This section seeks the biaxial strain in the (001) plane that brings the band gap of GaAgTeSe (Cc) to 0.278 eV, within 0.005 eV. The calculations are done with PW91 in GPAW 26.7.0. Before these calculations, all structures were relaxed with PBEsol. Only the settings -2.4, -1.2, 0, +1.2 and +2.4 % were available for the runs.

Starting at +2.4 %, the calculation gives 0.234 eV. Because the opening run already used the outermost setting and came out too low, the search could move in one direction only. The next run used +1.2 %, with the result 0.253 eV. A straight line through the last two runs reaches the target at about −0.4 %. The nearest available setting is 0 %, and it gives 0.275 eV. Since this result is close enough to the target of 0.278 eV, the search ends.